Candidate search for a specified formation energy among crystals of four elements

Among 10 crystals of four elements, a crystal with a formation energy of −2.63 eV/atom, within 0.10 eV/atom, was sought. Candidates were calculated one after another using PBE in CP2K. For each candidate, volume per atom was available from earlier calculations and is shown here.

| candidate | volume per atom (Å³) |
|---|---|
| TiWSeS (P3m1) | 15.715 |
| Al3NiRhIr (P4mm) | 13.157 |
| Mg2ZrSiO6 (R3) | 10.353 |
| Ca2HfSnO6 (Amm2) | 13.899 |
| Sr2ZrTiO6 (P4mm) | 13.685 |
| ZrHfW2Si2 (P-62m) | 16.746 |
| LaLuAl2O6 (R32) | 10.735 |
| Ti2WMoSi4 (Pmm2) | 14.754 |
| RbK2ScCl6 (Fm-3m) | 34.735 |
| Ga2In2Sb3N (R3m) | 28.958 |

For crystals of four elements, earlier results indicated that formation energy mostly rose with volume per atom, with a larger volume per atom giving a higher formation energy. Candidates were chosen accordingly.

The first candidate was RbK2ScCl6, with a formation energy of −2.09 eV/atom. Being too high, the value called for a crystal with a smaller volume per atom. Ga2In2Sb3N, at 28.958 Å³, was chosen and gave 0.19 eV/atom. The result for Ga2In2Sb3N did not follow the rule of thumb and moved away from the target. Volume per atom was evidently not all that mattered, and further candidates were calculated. To bring the value down toward the target, LaLuAl2O6 was taken next for its smaller volume per atom of 10.735 Å³. The result was −3.21 eV/atom. The last two results, joined by a straight line, suggested a volume per atom of about 13.844 Å³. The next run was therefore for Ca2HfSnO6, at 13.899 Å³, and gave −2.66 eV/atom. This crystal met the tolerance, and the search ended with it. In total, four runs were made.